# Finding the biaxial strain in its plane at which Sb4Se3S3 (single layer) attains a chosen minimum direct gap

At what biaxial strain in its plane does Sb4Se3S3 (single layer) reach a minimum direct gap of 0.86 eV, within 0.01 eV? I addressed this with a series of PBEsol calculations in VASP 6.6.1. Calculations can be carried out only at the following settings: -1, 0, +1 and +2 %.

My first run used 0 % and gave a value of 1.10 eV.

With the result above the target and no direction yet known, I tried +2 % next, which gave 0.86 eV.

With this value inside the tolerance, I stopped the search after two runs in total.